The aim is to find the pressure at which Ta2NbN3 (P-62m) has a lattice parameter a of 5.160 Å, to within 0.002 Å. Runs are made with PBEsol in Quantum ESPRESSO 7.5. The available settings are 0, 2, 4 and 8 GPa. Runs at other values are not possible.

We start at 0 GPa and obtain 5.183 Å.

Current value: too high. Because pressure usually shortens the lattice parameters, the search moves toward 4 GPa. Result: 5.161 Å. The result falls within the tolerance. No further runs are needed.